**A search over the strain along [0001] under uniaxial stress for a target volume per atom of Cu2Au (CdI2 type)**

The question is this. At which strain along [0001] under uniaxial stress does the volume per atom of Cu2Au (CdI2 type) reach 13.47 Å³, within 0.01 Å³? Calculations with PET-OMAD-S in UPET 0.3.1 will answer it. Runs are possible at -3, -2, -1 and 0 %, and at no other setting.

We begin at -1 %. The result is 13.55 Å³.
The current value is too high. We recall that stretching a crystal usually gives it more volume. This points to -2 % as the next setting, and the calculation gives 13.50 Å³.
The last two runs define a straight line. It meets the target at roughly -2.6 %. The closest setting available is -3 %, with a result of 13.47 Å³.
The target of 13.47 Å³ is thus met. The search required three runs.